## Picking out one of the crystals that contain boron by its effective electron mass

Target: an effective electron mass of 0.347 mₑ, within 0.020 mₑ, among 11 crystals that contain boron. Each candidate is calculated separately with rSCAN in VASP.

The table lists the band gap of each candidate, known from previous calculations.

<table>
<tr><th>candidate</th><th>structure</th><th>band gap (eV)</th></tr>
<tr><td>BAs</td><td>wurtzite</td><td>1.341</td></tr>
<tr><td>B6Sb3AsP2</td><td>P31m</td><td>0.432</td></tr>
<tr><td>InBP2</td><td>P-4m2</td><td>0.468</td></tr>
<tr><td>InB3N4</td><td>P-43m</td><td>3.869</td></tr>
<tr><td>BN</td><td>wurtzite</td><td>5.741</td></tr>
<tr><td>BSbO4</td><td>I-4</td><td>3.377</td></tr>
<tr><td>CaSnB2O6</td><td>R-3</td><td>4.732</td></tr>
<tr><td>GaBP2</td><td>P-4m2</td><td>0.684</td></tr>
<tr><td>Sc3Al2BN6</td><td>P3m1</td><td>3.040</td></tr>
<tr><td>Y3Al2BN6</td><td>P3m1</td><td>2.043</td></tr>
<tr><td>GaB3P4</td><td>P-43m</td><td>0.654</td></tr>
</table>

The choice leans on earlier results for crystals that contain boron, where a larger band gap has mostly meant a larger effective electron mass.

InB3N4 goes first and comes out at 0.819 mₑ. Too high. Going to a smaller band gap, I picked B6Sb3AsP2 (0.432 eV), which gives 0.335 mₑ. This result fits, so this crystal is the answer and the search ends.